Which of the crystals that contain arsenic has the elastic constant C12 we want

Which of these 11 crystals that contain arsenic has an elastic constant C12 of 103 GPa, within 2 GPa? We find out by calculating elastic constant C12 for one candidate after another with PET-OMAD-S in UPET 0.3.1. For each candidate, the volume per atom is already known from earlier calculations, as shown in the table.

<table>
<tr><th>candidate</th><th>structure</th><th>volume per atom (Å³)</th></tr>
<tr><td>LuAl2InAs4</td><td>P4/mmm</td><td>20.60</td></tr>
<tr><td>In3AgAs2Se2</td><td>P-4m2</td><td>27.81</td></tr>
<tr><td>Li2Mg3As2Se</td><td>P4/mmm</td><td>18.49</td></tr>
<tr><td>Ga3InAs4</td><td>P-4m2</td><td>24.05</td></tr>
<tr><td>Ga3In2As2P3</td><td>R3m</td><td>23.26</td></tr>
<tr><td>GaAs</td><td>zinc blende</td><td>22.72</td></tr>
<tr><td>BaLiAs</td><td>P6_3/mmc</td><td>26.46</td></tr>
<tr><td>Cu3As</td><td>Cu3Au type</td><td>12.62</td></tr>
<tr><td>GaTlAsP</td><td>R3m</td><td>24.90</td></tr>
<tr><td>Mg2BeAsP</td><td>P3m1</td><td>17.61</td></tr>
<tr><td>Ca2TiGeAs4</td><td>I-4</td><td>24.62</td></tr>
</table>

So to pick the next candidate, we lean on what earlier results show for crystals that contain arsenic: those with a larger volume per atom mostly have a lower elastic constant C12.

1. The first candidate is In3AgAs2Se2, which gives 29 GPa.
2. This is too low. A crystal with a smaller volume per atom is next. This is Cu3As, with a volume per atom of 12.62 Å³. It gives 102 GPa.

So the search stops here: this crystal is the one, found after two runs.